## Target minimum direct gap: a search among crystals of three elements

The question is which of 13 crystals of three elements has a minimum direct gap of 1.058 eV, within 0.200 eV. We calculate the minimum direct gap one candidate at a time with SCAN in VASP. All structures used here come from an earlier relaxation with r2SCAN. The table gives the mean atomic mass of each candidate, which is known in advance.

```
candidate  structure  mean atomic mass (u)
Ge3Sn9O16       C222                  55.1
HfSiO4      I4_1/amd                  45.1
MgGeP2         I-42d                  39.7
Zn2SnF6        P-62m                  40.4
HfTiO4          Pmmm                  48.4
Zn2CdO3         P3m1                  48.5
HfGeO4        P6_3mc                  52.5
SiGe6O8        F-43m                  39.5
La2Ti2O7       Fd-3m                  44.1
ZnHgS2            Cm                  82.5
ZrGe2O6         Immm                  36.9
Zr3Ni3Sb4      I-43d                  93.7
Sc2Si2O7       Fd-3m                  23.5
```

Earlier work on crystals of three elements gives a useful rule of thumb: higher mean atomic mass, mostly smaller minimum direct gap. That is what steers the next pick.

First up is Zn2SnF6, with a minimum direct gap of 3.831 eV. Since the value is too high, we try ZnHgS2, which has a higher mean atomic mass of 82.5 u. Result: 0.756 eV. Below target, so on to Ge3Sn9O16, where the mean atomic mass is lower (55.1 u). It gives 1.796 eV. Summary of where the search ended: after three runs, the results and the guiding rule point to a mean atomic mass between 55.1 u and 82.5 u. None of the candidates we have not yet tried sits in that window. For reference, the nearest value we found was 0.756 eV, for ZnHgS2.